# Screening of crystals of space group R-3m that contain chlorine for band gap

Calculations with PBE in SIESTA, made for one candidate at a time, are used to identify which of 8 crystals of space group R-3m that contain chlorine has a band gap of 2.53 eV, within 0.10 eV. The table below gives the mean atomic mass of each candidate, which is available in advance.

```
candidate    mean atomic mass (u)
K4NaCl5                        36
Li4BrCl3                       27
Na2BrCl                        40
Sr2BN2Cl                       42
CsNaCl2                        57
Na3Ag2Cl5                      46
Mn2PCl                         44
Cs4TiGeCl12                    60
```

Earlier results for crystals of space group R-3m that contain chlorine show that those with a higher mean atomic mass mostly have a smaller band gap, and this guides the choice. As a starting point, Mn2PCl is calculated, giving a band gap of 0.91 eV. The value is below the target. Moving to a lower mean atomic mass, the search turns to K4NaCl5 (36 u), which gives 4.99 eV. Because the last result is too high, Sr2BN2Cl is chosen next for its higher mean atomic mass, 42 u. It yields 2.49 eV. Since its value falls within the tolerance, this crystal is the one sought.